To find which of 8 crystals that contain antimony has a minimum direct gap of 1.218 eV within 0.050 eV, I calculated the minimum direct gap for one candidate at a time with PBEsol in PySCF. Before these calculations, the structures had been relaxed with a different method, r2SCAN. For each candidate the mean atomic mass is already available:

| candidate | mean atomic mass (u) |
|---|---|
| K2CuSb (Cmcm) | 65.9 |
| LiSbS2 (P3m1) | 48.2 |
| AlSb (zinc blende) | 74.4 |
| CsZnSb (P-6m2) | 106.7 |
| SrCa2Sb2 (P-3m1) | 82.3 |
| B3Sb2As (P3m1) | 58.5 |
| TaRuSb (half-Heusler) | 134.6 |
| Ga4SbP3 (P-43m) | 61.7 |

A rule of thumb from earlier work on crystals that contain antimony: where the mean atomic mass is higher, the minimum direct gap is mostly larger. This guides the choice here.

First up is AlSb, with a minimum direct gap of 1.464 eV.

To bring the value down, the next candidate needs a lower mean atomic mass. That is Ga4SbP3, with 61.7 u, which gives 0.307 eV.

Fitting a straight line to the last two results gives a mean atomic mass of about 71.7 u. The remaining candidate closest to that is K2CuSb (65.9 u), and it comes out at 1.224 eV.

So this crystal is the one, found after three runs.